Among 14 silicon vacancies in crystals that contain germanium, one with a defect formation energy of 2.68 eV is sought. The tolerance is 0.09 eV. Calculations use r2SCAN in GPAW and cover one candidate per run.

Known values of the maximum shift of a host atom from earlier calculations are listed for all candidates.

| candidate | crystal structure | defect | max. shift of a host atom (Å) |
|---|---|---|---|
| Si7Ge | I-42m | Si vacancy (site 1 of 3), cell of 31 atoms | 0.134 |
| SiGe | P-6m2 | Si vacancy, cell of 35 atoms | 0.240 |
| Si10Ge12SnPb | P1 | Si vacancy (site 6 of 10), cell of 23 atoms | 0.533 |
| Si7Ge3 | C2 | Si vacancy (site 3 of 4), cell of 29 atoms | 0.282 |
| Si2GeSn | P3m1 | Si vacancy (next to 1 Ge and 3 Sn), cell of 35 atoms | 0.345 |
| Si4GeC3 | Amm2 | Si vacancy (next to 3 C), cell of 31 atoms | 1.827 |
| Si5Ge7 | R3 | Si vacancy (site 3 of 5), cell of 23 atoms | 0.279 |
| Si3Ge | Pm | Si vacancy (site 9 of 9), cell of 23 atoms | 0.319 |
| Si15Ge | Amm2 | Si vacancy (site 3 of 8), cell of 31 atoms | 0.212 |
| Li2Ga2SiGe | P-4m2 | Si vacancy, cell of 23 atoms | 2.121 |
| SiGe5 | P-3m1 | Si vacancy, cell of 35 atoms | 0.373 |
| Si4Ge3 | Cm | Si vacancy (site 2 of 8), cell of 27 atoms | 0.233 |
| Si13Ge3 | R3m | Si vacancy (site 3 of 5), cell of 31 atoms | 0.854 |
| SiGe2 | P3m1 | Si vacancy (site 1 of 2), cell of 23 atoms | 0.442 |

Earlier results for silicon vacancies in crystals that contain germanium show a trend. Those with a larger maximum shift of a host atom mostly have a lower defect formation energy. This guides the choice of candidates.

Run 1: the Si vacancy in Si5Ge7. Result: 3.22 eV.

The last result is too high. A crystal with a larger maximum shift of a host atom is next. This is the Si vacancy in Si10Ge12SnPb, with a maximum shift of a host atom of 0.533 Å. It gives 2.57 eV.

A linear estimate from the last two results gives a maximum shift of a host atom of about 0.490 Å. The closest remaining candidate is the Si vacancy in SiGe2, with 0.442 Å. Its result is 2.68 eV.

The Si vacancy in SiGe2 meets the target with 2.68 eV. The search took three runs.